The aim of this part is to find the share of Te replaced by S at which the bulk modulus of Mg3CdTe3Se (Pmm2) reaches 44.71 GPa, to within 0.80 GPa, using PBEsol calculations in VASP 6.6.1. Only the settings 0, 33.3, 66.7 and 100 % were available for the runs.

The first run, at 0 %, gives 39.90 GPa. A value below the target was obtained in the first run, which used a setting at one end of the range. The search is therefore continued on the one remaining side, with 33.3 %. The result is 44.21 GPa. This value is sufficiently close to the target, and so no further runs were needed.